**Finding the pressure that gives InSe (P6_3/mmc) the desired lattice parameter c**

At which pressure does the lattice parameter c of InSe (P6_3/mmc) come to 16.448 Å, within 0.020 Å? The question was answered with LDA calculations carried out in SIESTA. Runs are available at 0, 0.5, 1 and 2 GPa and at no other settings, which means the setting in question can only be one of these.

The initial run is made at 0 GPa and gives 16.572 Å. It is known that pressure usually shortens the lattice parameters. With the current value too high, this pointed the search toward 1 GPa, and the run there gave 16.337 Å. A straight line through the last two runs reaches the target at about 0.53 GPa, so the nearest available setting, 0.5 GPa, is taken next and gives 16.439 Å. This satisfies the tolerance, and the search is complete.